## Target volume per atom of TiAl4Cu (Amm2) and the corresponding biaxial strain in the (001) plane

The task is to find the biaxial strain in the (001) plane at which the volume per atom of TiAl4Cu (Amm2) reaches 15.04 Å³, to within 0.01 Å³. Calculations with CHGNet 0.3.0 in the chgnet package are used to answer it. Only the settings -0.5, 0, +0.5 and +1 % are available for calculation.

At +1 % the result is 15.13 Å³. The result stands too high, and stretching a crystal usually gives it more volume. On that basis 0 % is chosen next and gives 15.07 Å³. The last two runs, joined by a straight line, point to about -0.50 %. The run at -0.5 %, the nearest available, gives 15.04 Å³. The value falls within tolerance, which concludes the search after three runs.